For ZrO2 (Pca2_1), the share of Zr replaced by Hf is sought at which the mean nearest-neighbour distance equals 2.090 Å to within 0.001 Å. The runs were made in MACE with MACE-MPA-0+D3(BJ). Calculations can be carried out only at the following settings: 0, 25, 50, 75 and 100 %.

A first run was made at 0 %, giving 2.097 Å. Since the first run, at an extreme setting, gave a value that was too high, the settings on one side only are left. The next run is made with 25 %, giving 2.090 Å. The value is accepted, since it falls within the tolerance of the target. The search ends after two runs.